We ask which of 11 crystals that contain antimony has a density of 3.37 g/cm³, within 0.08 g/cm³, and calculate the density one candidate at a time with rev-vdW-DF2 in CP2K 2026.2. The known mean atomic mass of all candidates appears in the table below.

```
candidate    structure  mean atomic mass (u)
B4Sb2AsN           R3m                 46.96
GeSb2Se4         I-4m2                 90.29
AlBSb2            Pmma                 70.33
GaInSbAs           R3m                 95.31
GaGe2SbTe5         R3m                108.30
Ge2BiSbTe5         R3m                123.78
InPt2Sb         Pmn2_1                156.69
Ga2In2Sb3As        R3m                101.16
In4Sb3N          P-43m                104.82
In3SbAsP          P3m1                 95.35
Li3Sb            Fm-3m                 35.65
```

Earlier work on crystals that contain antimony shows the density mostly rising together with the mean atomic mass, so candidates with a higher mean atomic mass are expected to have a higher density.

We begin with In4Sb3N, which gives 5.72 g/cm³. Too high. The next candidate, AlBSb2, has a lower mean atomic mass (70.33 u) and yields 4.32 g/cm³. A linear estimate from the last two results suggests a mean atomic mass of about 46.93 u. Among those left, B4Sb2AsN is closest with 46.96 u. Its result is 5.34 g/cm³. The rule of thumb fails for B4Sb2AsN, whose result moves away from the target, showing that the mean atomic mass does not settle everything. The search proceeds. Since the value lies above the target, we choose a lower mean atomic mass and calculate Li3Sb (35.65 u), which gives 3.35 g/cm³. With this result the search finds its crystal and stops after four runs.